# Searching sheets that contain gallium for a target minimum direct gap

Which of 11 sheets that contain gallium has a minimum direct gap of 1.1 eV, within 0.1 eV? We answer this by calculating one candidate at a time with PBE in CP2K.

We begin from values obtained in earlier calculations. The mean nearest-neighbour distance of each candidate is shown below.

| candidate | mean nearest-neighbour distance (Å) |
|---|---|
| GaGe2SbS5 | 2.6240 |
| Ga4N3Cl3 | 1.9842 |
| Ga3P2N | 2.0044 |
| AlGaO3 | 1.8415 |
| NbGaSe2S2 | 2.4078 |
| Ga4Se3S | 2.4442 |
| GaTeCl | 2.3538 |
| GaClO | 2.3191 |
| GaIn2Bi3S9 | 2.6143 |
| GaGeBiSe4 | 2.6436 |
| GaSnSbSe4 | 2.8040 |

To guide the choice, we rely on a trend seen in earlier results for sheets that contain gallium: where the mean nearest-neighbour distance is larger, the minimum direct gap is mostly smaller. The first candidate is GaSnSbSe4. Its minimum direct gap comes out as 0.6 eV. We are below the target and go to a smaller mean nearest-neighbour distance: the calculation for GaIn2Bi3S9, with a mean nearest-neighbour distance of 2.6143 Å, yields 1.5 eV. The last two results, on a straight line, point to a mean nearest-neighbour distance of roughly 2.6986 Å. Among those left, GaGeBiSe4 is closest (2.6436 Å). Result: 0.6 eV. The value falls short of the target. A candidate with a smaller mean nearest-neighbour distance is GaGe2SbS5 (2.6240 Å), and its result is 0.8 eV. After four runs, the search comes to an end without finding the crystal. With a target of 1.1 eV, the results and the guiding rule narrow the mean nearest-neighbour distance to the range from 2.6143 Å to 2.6240 Å. None of the candidates not yet computed lies inside it. The result closest to the target was that of GaGe2SbS5, at 0.8 eV.